Which of 8 crystals of space group P4/mmm has a minimum optical phonon frequency of 138 cm⁻¹, within 3 cm⁻¹? To find out, I calculated the minimum optical phonon frequency with PBEsol in GPAW 26.7.0 for one candidate after another. The table below lists the volume per atom of each candidate, taken from earlier calculations.

| candidate | volume per atom (Å³) |
|---|---|
| LuMgNO | 11.8 |
| TiCu2Au | 14.1 |
| VIr | 13.5 |
| HfCrFe2 | 12.8 |
| BaPd2As2 | 21.1 |
| AgRu3 | 14.2 |
| TaCuIr2 | 14.2 |
| Al2CoRu | 12.4 |

Among crystals of space group P4/mmm, the earlier calculations mostly pair a larger volume per atom with a lower minimum optical phonon frequency. I applied this rule only to crystals of space group P4/mmm when choosing the next candidate.

The first candidate was Al2CoRu. Its minimum optical phonon frequency came out as 185 cm⁻¹.

The result was above the target, so the next run was AgRu3, with its larger volume per atom of 14.2 Å³. It gave 113 cm⁻¹.

Following a straight line through the last two results leads to a volume per atom of about 13.6 Å³. I ran VIr, the nearest remaining candidate at 13.5 Å³, and obtained 179 cm⁻¹.

A linear estimate from the last two results points to a volume per atom of about 13.9 Å³. Among those left, TiCu2Au with 14.1 Å³ comes closest, and its result was 127 cm⁻¹.

The search ended with no crystal found. From the rule I followed and the values collected so far, I expected the volume per atom of the wanted crystal to fall between 13.5 Å³ and 14.1 Å³. No candidate left untried has a volume per atom in that interval. Of the crystals I did compute, TiCu2Au came closest, with 127 cm⁻¹.